# Search over the pressure for a target minimum direct gap of K2Se (antifluorite)

The aim is a minimum direct gap of 2.945 eV for K2Se (antifluorite), within 0.030 eV. The pressure required is searched for with r2SCAN in GPAW 26.7.0. Prior to these calculations, the structures had been relaxed with PBEsol. No settings other than 0, 1, 2 and 4 GPa were considered in the runs.

At 2 GPa, the first run yields 3.089 eV. The value is too high. Since one run does not show which way to go, a second run is made at 1 GPa, giving 2.951 eV. The target is thus met within the tolerance after two runs.